**Finding the pressure that gives MgZn3Cd2O6 (Cm) a chosen lattice parameter c**

We want the lattice parameter c of MgZn3Cd2O6 (Cm) to come to 7.75 Å, give or take 0.02 Å, by changing the pressure. Each run is a calculation with PET-OMat-S+D3(BJ) in UPET 0.3.1. Only the following settings are available for runs: 0, 5, 10 and 15 GPa.

We begin at 0 GPa and obtain 7.98 Å.

Here pressure usually shortens the lattice parameters. With the value so far too high, that places the next run at 10 GPa, and the result there is 7.74 Å.

That is within the tolerance, and the search is complete.